I wanted to find which of 10 crystals of space group Pm has a minimum direct gap of 2.13 eV, within 0.20 eV, calculating the minimum direct gap for one candidate at a time with GLLB-SC in GPAW 26.7.0. The geometries come from a prior relaxation with PBE. The table below lists the mean atomic mass of each candidate, which was already known.

| candidate | mean atomic mass (u) |
|---|---|
| Zn2Hg2SeS3 | 88 |
| Na2SbH2Cl | 34 |
| Si3Ge | 39 |
| ScGa2BAs4 | 62 |
| YAl3N4 | 28 |
| Al2GaN3 | 28 |
| HfMoO5 | 51 |
| Ga3InN4 | 48 |
| TaNb2AsO10 | 43 |
| HfSi2N4 | 42 |

I guide the choice by a trend seen in earlier results for crystals of space group Pm: those with a higher mean atomic mass mostly have a smaller minimum direct gap.

I started with TaNb2AsO10 and obtained 3.83 eV. To bring the value down, I picked ScGa2BAs4, with a higher mean atomic mass (62 u), and got 0.59 eV. The two latest results, joined by a straight line, point to a mean atomic mass of roughly 53 u. I chose HfMoO5, whose mean atomic mass of 51 u is closest, and got 2.04 eV. With this result inside the tolerance, I have found the crystal, after three runs.